Locating the pressure at which WMoS4 (P-6m2) reaches a set density

Target: a density of 6.726 g/cm³ for WMoS4 (P-6m2), give or take 0.009 g/cm³. The setting to find is the pressure. Calculations are done with LDA in SIESTA. The available settings are 0, 0.5, 1 and 1.5 GPa. There are no runs at any other setting.

At 0 GPa, the result is 6.656 g/cm³.

The value so far is too low. Since pressure raises the density, the next setting to try is 1 GPa, on the side that this points to. It gives 6.773 g/cm³.

On a straight line through the last two results, the target sits at about 0.60 GPa. At 0.5 GPa, the nearest setting, we get 6.722 g/cm³.

That meets the target of 6.726 g/cm³ within the tolerance, which ends the search.